For Al2GaInSb4 (Pmm2), the pressure was sought at which the density equalled 5.314 g/cm³ to within 0.020 g/cm³. The density was calculated with PBEsol using GPAW. Only the settings 0, 1, 2, 3 and 4 GPa were accessible to the calculations.

The first run, at 0 GPa, gave 4.998 g/cm³. The current value was too low, and because pressure raises the density, the search turned to the side this implied. At 1 GPa the result was 5.092 g/cm³. Drawing a straight line through the two most recent results gave an estimate of about 3.4 GPa. At 3 GPa, the nearest setting available, the value was 5.264 g/cm³. A linear estimate put the target at approximately 3.6 GPa. The closest setting that could be used was 4 GPa, where the result was 5.343 g/cm³. Between the neighbouring settings 3 GPa and 4 GPa the value passed the target of 5.314 g/cm³, yet both results remained outside the tolerance. Setting 4 GPa gave the closest value, 5.343 g/cm³, and a straight line through the two results reached the target near 3.6 GPa.